The longitudinal speed of sound of crystals of space group Pmm2: locating a crystal with a wanted value

The question is which of 10 crystals of space group Pmm2 has a longitudinal speed of sound of 5.774 km/s, within 0.090 km/s. It is answered by calculating the longitudinal speed of sound of the candidates one by one, with PET-OMat-S in UPET.

For all candidates, the mean atomic mass is known in advance. It is given in the table below.

```
candidate    mean atomic mass (u)
TiTaCN                       63.7
Ni6MoSn                      70.9
HfVW2Si4                     88.7
Co2Ni3Pd2Pt                  87.7
Nb3AlRhMo3                   87.1
CaCdSeS                      65.9
Al5InAs4P2                   50.9
InTlAsP                     106.3
Al4Ni2IrRu                   64.8
NiIrSi2                      76.8
```

From earlier results it is known that, for crystals of space group Pmm2, the longitudinal speed of sound is mostly lower when the mean atomic mass is higher. This rule, which is limited to crystals of space group Pmm2, is followed here. A value of 5.624 km/s is obtained for NiIrSi2, the first candidate. A lower mean atomic mass should bring the value up, so Ni6MoSn is chosen, with 70.9 u. Its result is 5.475 km/s. With Ni6MoSn, the search has moved away from the target, contrary to the rule of thumb. Mean atomic mass is thus only a rough guide, and further candidates are tried. A lower mean atomic mass should bring the value up, so CaCdSeS is chosen, with 65.9 u. Its result is 3.820 km/s. For CaCdSeS, the result moved away from the target rather than towards it. It can be seen that mean atomic mass is not the only thing that matters. The search is therefore carried on. A lower mean atomic mass should bring the value up, so Al5InAs4P2 is chosen, with 50.9 u. Its result is 5.771 km/s. A value of 5.771 km/s is found for Al5InAs4P2, which is close enough to 5.774 km/s. The search ends here, after four runs.